# Tuning the density of TiCoSb (half-Heusler) through the biaxial strain in the (111) plane

Which biaxial strain in the (111) plane brings the density of TiCoSb (half-Heusler) to 7.792 g/cm³, give or take 0.010 g/cm³? Runs with PBEsol in VASP settle it. The available runs cover -3, -2, -1 and 0 % and nothing in between.

The first run, at 0 %, gives 7.711 g/cm³. It is known that stretching a crystal usually lowers its density. With the current value too low, the search moves to -1 % and obtains 7.799 g/cm³. This lies close enough to the target to end the search.